### GaAlP2 (R3m): the share of Ga replaced by In required for a given lattice parameter c

The share of Ga replaced by In at which the lattice parameter c of GaAlP2 (R3m) reaches 19.11 Å, within 0.04 Å, was determined by calculations with PET-OMat-S+D3(BJ) in UPET. Calculations are restricted to the settings 0, 33.3, 66.7 and 100 %, and no others can be run.

First, a run at 100 % was made, giving 19.67 Å.

Since the first run already used an extreme setting and its value came out too high, the search could only continue in one direction. The next run was made at 33.3 %, which gave 19.10 Å.

The target of 19.11 Å is met within the tolerance, so no further runs were needed.

From interpolation between the runs, about 34.5 % would be needed for exactly 19.11 Å.